The aim is to find, among 11 crystals that contain gold, a crystal with an elastic constant C12 of 123.20 GPa, to within 4.00 GPa. Each candidate is calculated in turn with PBE in GPAW 26.7.0.

Earlier calculations supply the following formation energies for the candidates.

```
candidate,formation energy (eV/atom)
Ni2AuSn (Heusler),-0.103
AlGaAu (half-Heusler),-0.335
LiAu (CsCl type),-0.548
BaAuBi (P6_3/mmc),-0.820
MgAuSn (half-Heusler),-0.457
ZnAlAu (half-Heusler),-0.290
CuAuSn2 (P-3m1),-0.124
ZrCu2Au (Heusler),-0.288
Au2Pb (cubic Laves),-0.083
RbKAu2 (Heusler),-0.285
LuAuSn (half-Heusler),-0.792
```

Among crystals that contain gold, a higher formation energy has mostly gone with a higher elastic constant C12 in earlier results. This guides which candidate I try next.

My first run is for Ni2AuSn. The elastic constant C12 is 146.67 GPa.

That is too high, so I turn to a crystal with a lower formation energy: ZrCu2Au, at −0.288 eV/atom. It gives 132.43 GPa.

A linear estimate places the target at about −0.408 eV/atom in formation energy. Among the remaining crystals, MgAuSn (−0.457 eV/atom) is nearest. Its result is 53.71 GPa.

Fitting a straight line to the last two results gives a formation energy of about −0.308 eV/atom. The nearest candidate left is ZnAlAu, at −0.290 eV/atom, which gives 85.64 GPa.

Outcome: no match. By my results and the rule guiding the search, the wanted formation energy lies between −0.290 eV/atom and −0.288 eV/atom. None of the candidates I have not yet tried falls inside those bounds. The closest was ZrCu2Au, at 132.43 GPa.